For AlGa3O6 (Cm), the strain along [010] under uniaxial stress is sought at which the uniaxial stress equals 5.42 GPa to within 0.60 GPa. Each run uses PET-OMat-S+D3(BJ) in UPET 0.3.1. The available settings are limited to -2, -1, +1 and +2 %.

We start at +1 %, which gives 2.76 GPa. So far the value is too low. The next setting, +2 %, is chosen on the side indicated by the fact that more stretching needs more tensile stress, and it gives 5.34 GPa. This meets the target of 5.42 GPa within the tolerance, and no further runs are needed.